The question was which of these 13 films with (001) faces has an ionisation energy of 8.4 eV, give or take 0.1 eV. I ran the candidates one by one with LDA in VASP 6.6.1. All crystal structures come from an earlier relaxation with PBEsol. The table lists the band gap of every candidate. These values come from earlier calculations.

```
candidate     crystal structure                     film  band gap (eV)
CaF2(001)                  Pnma                    7.0 Å            6.8
ZrO2(001)                P2_1/c                    7.8 Å            3.8
SiGe(001)                  Pmma         16.6 Å, H-capped            0.7
PbF2(001)                     –   8 Å, Pb at the surface            4.3
LiAlO2(001)            P4_12_12                    4.7 Å            3.5
Na3AsS4(001)              I-43m                   17.5 Å            1.5
NaVO3(001)                 C2/c                   11.1 Å            2.9
TaInO4(001)                P2/c                    7.8 Å            2.6
Hf2SeO3(001)                  –  10 Å, Se at the surface            2.1
HfTiO4(001)                P2_1                   15.1 Å            2.5
ZrSiO4(001)              I4_1/a                    7.8 Å            4.1
Ba2ZrO4(001)             I4/mmm                   20.2 Å            2.9
Si(001)                 diamond         14.9 Å, H-capped            0.9
```

Earlier results help here. For films with (001) faces, those with a larger band gap mostly show a higher ionisation energy. So the band gap guides the search. I started with HfTiO4(001), which gave 4.8 eV. That is too low, so I picked a crystal with a larger band gap: CaF2(001), at 6.8 eV. It gave 8.4 eV. That matches 8.4 eV within the tolerance. This is the one. It took two runs.